To find which of 13 crystals that contain cadmium came to a density of 6.1 g/cm³, within 0.2 g/cm³, candidates were calculated singly in the unnamed plane-wave code with r2SCAN+rVV10. The following table gives the known mean atomic mass of each candidate.

| candidate | structure | mean atomic mass (u) |
|---|---|---|
| Mg2CdS3 | Cc | 42.87 |
| ZrCdBr2O2 | P4mm | 65.91 |
| CdGeSe2 | P4mm | 85.75 |
| Mn3Cd2Re3Ge4 | Cmmm | 103.23 |
| ZnCdSn2O4 | P4mm | 59.90 |
| Zn5CdTe3Se3 | P3m1 | 88.25 |
| Mg2ZnCd3Se5S | P3m1 | 73.18 |
| MgCdS2 | P3m1 | 50.21 |
| CdPbO2 | P4mm | 87.90 |
| Mg3Cd | Cu3Au type | 46.33 |
| Cd2Ge2AsP3 | C2 | 67.24 |
| CdSnO2 | P-6m2 | 65.78 |
| CdSn2Se2S | P3m1 | 89.97 |

Among crystals that contain cadmium, a higher mean atomic mass had mostly gone with a higher density in earlier results. The choice was guided by this.

The calculation for CdPbO2, the starting candidate, gave 8.3 g/cm³.

The result was too high, so a crystal with a lower mean atomic mass was taken next: ZrCdBr2O2, whose mean atomic mass is 65.91 u. It gave 5.8 g/cm³.

A straight line through the last two results put the target at a mean atomic mass of about 68.55 u. Of the remaining candidates, Cd2Ge2AsP3 came nearest, at 67.24 u, and it gave 4.9 g/cm³.

Contrary to the rule of thumb, Cd2Ge2AsP3 gave a value further from the target. The mean atomic mass alone did not decide the outcome. To raise the value, Mg2ZnCd3Se5S was calculated next, its mean atomic mass being 73.18 u and thus higher. The result was 4.7 g/cm³.

Against expectation, Mg2ZnCd3Se5S moved the result away from the target, showing that the mean atomic mass did not settle the matter. To raise the value, CdGeSe2 was calculated next, its mean atomic mass being 85.75 u and thus higher. The result was 6.0 g/cm³.

As this crystal met the target of 6.1 g/cm³, it was taken as the result of the search.